### TiMo (Cmmm): biaxial strain in the (001) plane needed for a chosen in-plane stress

This search looks for the biaxial strain in the (001) plane that brings the in-plane stress of TiMo (Cmmm) to 3.562 GPa, within 0.400 GPa, using LDA in VASP 6.6.1. Runs are possible only at -1.5, -0.75, +0.75 and +1.5 %.

At +0.75 % the result is 1.976 GPa.

Next run: +1.5 %, chosen because the value is too low and more stretching needs more tensile stress. It gives 3.744 GPa. Close enough to 3.562 GPa, and the search stops here.